At which strain along [0001] under uniaxial stress does the volume per atom of GdGa3O6 (R3) reach 10.570 Å³, within 0.010 Å³? This is answered here by calculations with r2SCAN in the unnamed plane-wave code. The data set covers the settings -2.4, -1.2, 0, +1.2 and +2.4 % and no others.

At 0 %, the starting point, the result is 10.713 Å³. The value so far is too high. Since stretching a crystal usually gives it more volume, the next setting to try is -1.2 %, which gives 10.640 Å³. A straight line through the last two runs reaches the target at about -2.4 %. The nearest available setting is -2.4 %, which gives 10.568 Å³. That result is close enough to the target of 10.570 Å³, and no further runs are needed.